## Searching crystals that contain lead for a target elastic constant C13

We search 14 crystals that contain lead for one with an elastic constant C13 of 126.0 GPa to within 2.0 GPa, running PET-MAD-S 1.6 calculations in UPET one candidate at a time.

The table below lists the volume per atom for every candidate, taken from earlier calculations.

| candidate | structure | volume per atom (Å³) |
|---|---|---|
| HgSnPb2Te4 | P4/mmm | 33.0 |
| AlPbS2F | P4/mmm | 17.6 |
| GeSnPb2 | P3m1 | 35.3 |
| SiSn2Pb5 | P3m1 | 37.1 |
| GePb5C4 | R3m | 21.2 |
| PbO2 | rutile | 14.2 |
| ZnPbS2 | R-3m | 21.0 |
| Ge5Pb3 | P3m1 | 28.9 |
| CaZrAg2Pb2 | P-62m | 23.7 |
| GePbP2 | I-42d | 24.2 |
| GaPd3Pb2 | R-3m | 18.9 |
| Na8Li3InPb4 | P-6m2 | 28.6 |
| Si14GePb | P-42m | 21.3 |
| SnPb3 | P-4m2 | 39.8 |

In earlier results for crystals that contain lead, volume per atom and elastic constant C13 mostly move in opposite directions: a larger volume per atom tends to mean a lower elastic constant C13.

The first candidate is Ge5Pb3, with an elastic constant C13 of 43.6 GPa. The value falls short, so we look for a smaller volume per atom. PbO2 has 14.2 Å³ and gives 126.0 GPa. With this result within the tolerance, we have found our crystal after two runs in total.